Question: at which biaxial strain in the (0001) plane does the strain normal to the plane of TiCdAsP (R3m) reach −2.22 %, within 0.30 %? Calculations with PET-MAD-S 1.6 in UPET 0.3.1 are used to find out. The available settings are -2, -1, +1 and +2 %, and no others can be run.

At +1 % the result is −1.13 %. So far the value is too high. Known from physics: a crystal that is stretched in a plane usually gets thinner across it. Next run uses +2 % and gives −2.28 %. Close enough to −2.22 %. Stopped after two runs.